# Worked solution: a target density of states near the Fermi level among films that contain titanium

Question: which of these 11 films that contain titanium reaches a density of states near the Fermi level of 0.247 states/eV per atom, within 0.020 states/eV per atom? I answer it by calculating candidates one by one with r2SCAN in the unnamed plane-wave code.

Here is the mean nearest-neighbour distance of each candidate as known from earlier calculations.

| candidate | crystal structure | film | mean nearest-neighbour distance (Å) |
|---|---|---|---|
| LiTiO2(100) | I4_1/amd | 8.1 Å | 1.9771 |
| TiTaAlC(11-20) | P-3m1 | 4.6 Å | 2.2313 |
| Ti3Ta2Si10(001) | – | 11 Å, Ta at the surface | 2.5448 |
| Ti2GaC(10-10) | P6_3/mmc | 13.2 Å | 2.2494 |
| Ti3CoPd2Ge3(010) | Amm2 | 5.7 Å | 2.5154 |
| TiSi2(001) | Fddd | 10.6 Å | 2.5050 |
| Hf2TiC3(010) | Cmmm | 20.3 Å | 2.2273 |
| HfTiSi4(110) | F222 | 8.5 Å | 2.5138 |
| TiW(001) | P2_1/m | 15.4 Å | 2.6478 |
| HfTi5N6(100) | C2/m | 12.9 Å | 2.0870 |
| Ti3Al2Mo(10-10) | P-3m1 | 11.6 Å | 2.6713 |

I choose using a trend from earlier results for films that contain titanium: where the mean nearest-neighbour distance is larger, the density of states near the Fermi level is mostly higher as well. My first choice is Ti3CoPd2Ge3(010), which gives 0.793 states/eV per atom. The result is above the target. Next I try HfTi5N6(100), whose mean nearest-neighbour distance is smaller (2.0870 Å), and obtain 0.432 states/eV per atom. To bring the value down I need a smaller mean nearest-neighbour distance, so I calculate LiTiO2(100) (1.9771 Å) and find 0.247 states/eV per atom. This crystal meets the requirement, and the search ends.